# On the choice of pressure that gives TiSnS4 (P3m1) a desired minimum direct gap

This section follows a search for the pressure that gives TiSnS4 (P3m1) a minimum direct gap of 0.45 eV, within 0.01 eV, the minimum direct gap being calculated with PBE+D3(BJ) in VASP 6.6.1. The search is confined to the settings 0, 0.5, 1, 1.5 and 2 GPa, since these are the only ones at which a run can be made.

The first run, at 1.5 GPa, gives 0.48 eV.

The value is above the target, and a single run leaves open which way to go. A further run is therefore made at 2 GPa, with the result 0.45 eV. This lies within the tolerance, and the search ends here.